## Density of Nb2C (CdI2 type) as a function of pressure

The aim of this series of runs is to find the pressure at which the density of Nb2C (CdI2 type) reaches 7.912 g/cm³, within 0.020 g/cm³. Each run is a PBE calculation in Quantum ESPRESSO. Runs can be carried out at 0, 3, 6 and 12 GPa and at no other settings.

The first run, at 0 GPa, gives 7.723 g/cm³. The result up to here was too low. Given that pressure raises the density, the appropriate next setting was 6 GPa, and it gave 7.924 g/cm³. As this lies within the tolerance of the target, the search ended at this point. If the runs are interpolated, exactly 7.912 g/cm³ is expected at about 5.64 GPa.